The task is to find which of 10 crystals that contain palladium has a volume per atom of 17.1 Å³, within 0.2 Å³. For this, the volume per atom of one candidate after another is calculated with PET-OMAD-S, using UPET.

The table below gives the known mean atomic mass of all candidates.

| candidate | mean atomic mass (u) |
|---|---|
| Cu2AgPd (P4/mmm) | 85 |
| Pd4Ge2SnPb (Cc) | 112 |
| LiGa2Pd (Heusler) | 63 |
| LiPd2Bi (Heusler) | 107 |
| PdSn (NiAs type) | 113 |
| Ga3Pd7 (C2/m) | 95 |
| PdSi (NiAs type) | 67 |
| PdPb2 (I4/mcm) | 174 |
| CoPdSi4 (P4/mmm) | 46 |
| PdSi (zinc blende) | 67 |

In earlier results for crystals that contain palladium, crystals with a higher mean atomic mass mostly showed a larger volume per atom. Candidates are therefore picked with this trend in mind.

The first candidate is LiGa2Pd, for which a volume per atom of 14.1 Å³ is obtained. This result is too low, so a crystal with a higher mean atomic mass is chosen next: Ga3Pd7, whose mean atomic mass is 95 u. It gives 14.4 Å³. The value is too low. The next candidate is therefore PdSn, whose mean atomic mass of 113 u is higher, and 19.7 Å³ is found for it. The next candidate is chosen with a straight line through the last two results, which meets the target at a mean atomic mass of about 104 u. This is closest to LiPd2Bi (107 u), which gives 16.8 Å³. A higher mean atomic mass should bring the value up, so Pd4Ge2SnPb is chosen, with 112 u. Its result is 17.8 Å³. The search ends without a match. From the results obtained so far and the rule used to guide the search, the wanted crystal is expected to have a mean atomic mass between 107 u and 112 u, but none of the untried candidates falls in that range. The closest result, 16.8 Å³, was obtained for LiPd2Bi.